At which number of layers does the band gap of MgCl2 (R-3m) come to 7.097 eV, within 0.020 eV? We answer this with HSE06@PBE calculations in GPAW. Before these calculations, all structures were relaxed with PBE+D3(BJ). The settings we can compute are limited to 1, 2, 3 and 4 layers.

The first run, at 1 layer, gives 7.452 eV. A first run at the outermost setting gave a value that was too high. The only way to go from there is toward the other end, so we tried 2 layers next and got 7.314 eV. The direction was right, the distance too short. A run further along at 4 layers gives 7.109 eV. This meets the target of 7.097 eV within the tolerance, so no further runs are needed.